Among 11 crystals of four elements, we look for an effective hole mass of 0.74 mₑ, within 0.06 mₑ, by computing one candidate at a time with r2SCAN in the unnamed code. The following table collects the band gap of each candidate as obtained in earlier calculations.

\begin{tabular}{lrr}
\hline
candidate & structure & band gap (eV) \\
\hline
Ti4SN4O & Cm & 2.10 \\
YGa2BN4 & P3m1 & 2.06 \\
MgZn6CdO8 & Cm & 1.30 \\
La2ScAlO6 & R3 & 4.42 \\
YBiSeO2 & Cmcm & 1.91 \\
MgZnCdTe3 & P3m1 & 1.55 \\
BeCd5Se3S3 & P3m1 & 1.10 \\
AlGa4InAs6 & Cm & 1.00 \\
Al2Ga3InN6 & Cm & 2.26 \\
YScInN3 & I4mm & 1.06 \\
ZrTiPb2O6 & Amm2 & 2.66 \\
\hline
\end{tabular}

The choice follows a trend from earlier results: among crystals of four elements, a larger band gap mostly comes with a larger effective hole mass.

The search begins with BeCd5Se3S3, which yields 0.40 mₑ.

Since the result is too low, the next candidate has a larger band gap. MgZnCdTe3 (1.55 eV) gives 0.29 mₑ.

The result for MgZnCdTe3 moves away from the target, against the rule of thumb, so the band gap is not all that counts. We continue the search. To bring the value up, we move to Ti4SN4O, which has a larger band gap (2.10 eV). Its result is 3.26 mₑ.

A linear estimate from the last two results places the target near a band gap of 1.63 eV. The nearest remaining candidate, YBiSeO2 with 1.91 eV, yields 0.63 mₑ.

The value falls short of the target. We therefore choose YGa2BN4, whose band gap is larger at 2.06 eV, and obtain 0.76 mₑ.

This crystal fulfils the criterion, which concludes the search.